Finding a crystal with a chosen electron affinity among films that contain iodine

We search 15 films that contain iodine for an electron affinity of 4.2 eV. The tolerance is 0.1 eV. Candidates are calculated one at a time with PBE in VASP. Previous calculations already give one property for each candidate. That property is the band gap. The table shows it.

| candidate | crystal structure | film | band gap (eV) |
|---|---|---|---|
| CsRbICl(11-20) | R3m | 10.2 Å | 3.52 |
| Cs2PdI2F4(100) | C2/m | 8.8 Å | 1.25 |
| Cs2SnI4Br2(101) | I4/mmm | 20.5 Å | 0.57 |
| Cu2HgI4(101) | I-42m | 16.7 Å | 0.82 |
| CsI3(001) | Pnma | 5.2 Å | 2.09 |
| LiGaAsI(11-20) | R3m | 6.2 Å | 0.91 |
| LiI(110) | rock salt | 8.5 Å | 3.80 |
| BaI2(001) | Pnma | 5.4 Å | 4.21 |
| CsTlICl(110) | P4mm | 14.1 Å | 3.04 |
| Sr2IBrCl2(11-20) | R3m | 9.6 Å | 3.76 |
| Sr2H3I(11-20) | P-3m1 | 10.6 Å | 2.36 |
| BiSb2I2Br(100) | P2_1 | 8.7 Å | 1.20 |
| NaAlAsI(110) | Fmmm | 14.7 Å | 0.59 |
| CuI(10-10) | wurtzite | 3.7 Å | 1.73 |
| Cu3I2Br(100) | Imm2 | 4.2 Å | 1.79 |

The trend holds within films that contain iodine. Earlier results link a larger band gap to a smaller electron affinity in most cases. So the band gap guides the choice. Starting with Cs2SnI4Br2(101), we obtain 5.1 eV. Too high. The next choice is CuI(10-10), whose band gap is larger, at 1.73 eV. Its result is 2.9 eV. Drawing a straight line through the last two results gives about 1.04 eV for the band gap. Of those left, LiGaAsI(11-20) (0.91 eV) is nearest: 4.1 eV. This is the crystal we wanted. No further candidates are needed.